We search 14 crystals that contain oxygen for one with a density of 7.0 g/cm³, within 0.2 g/cm³, computing candidates one by one with MACE-MPA-0 in MACE. The candidates and their known mean atomic masses are as follows.

```json
[
  {"candidate": "IrO2 (Pa-3)", "mean atomic mass (u)": 75},
  {"candidate": "GdTiO3 (cubic perovskite)", "mean atomic mass (u)": 51},
  {"candidate": "Ca2TiSnO6 (Pmm2)", "mean atomic mass (u)": 34},
  {"candidate": "HfPbO3 (I4/m)", "mean atomic mass (u)": 87},
  {"candidate": "Li2CdGeO4 (Pmn2_1)", "mean atomic mass (u)": 33},
  {"candidate": "BaAl2SnO6 (P4/mmm)", "mean atomic mass (u)": 41},
  {"candidate": "HfSi2SnO8 (Imm2)", "mean atomic mass (u)": 40},
  {"candidate": "BaSrBi4O12 (P2/m)", "mean atomic mass (u)": 70},
  {"candidate": "LuAlFeO4 (R3m)", "mean atomic mass (u)": 46},
  {"candidate": "Sr2RuSnO6 (P4/mbm)", "mean atomic mass (u)": 49},
  {"candidate": "LiPb2IO6 (Fm-3m)", "mean atomic mass (u)": 64},
  {"candidate": "Li2Nb2PbO7 (I4/mmm)", "mean atomic mass (u)": 43},
  {"candidate": "SrHfO3 (Imma)", "mean atomic mass (u)": 63},
  {"candidate": "Ca2ScRuO6 (C2/m)", "mean atomic mass (u)": 32}
]
```

Earlier results for crystals that contain oxygen show that those with a higher mean atomic mass mostly have a higher density. This guides the choice of candidates.

For IrO2, the first candidate, the result is 12.2 g/cm³. Above target, so we choose a lower mean atomic mass. Ca2ScRuO6 (32 u) gives 4.3 g/cm³. A straight line through the last two results puts the target at a mean atomic mass of about 47 u. Of the candidates left, LuAlFeO4 comes nearest with 46 u, and it gives 6.2 g/cm³. The linear estimate from the last two results is a mean atomic mass of about 52 u. GdTiO3, with 51 u, is nearest among those left and gives 7.0 g/cm³. With this result, the crystal that was looked for is found after four runs.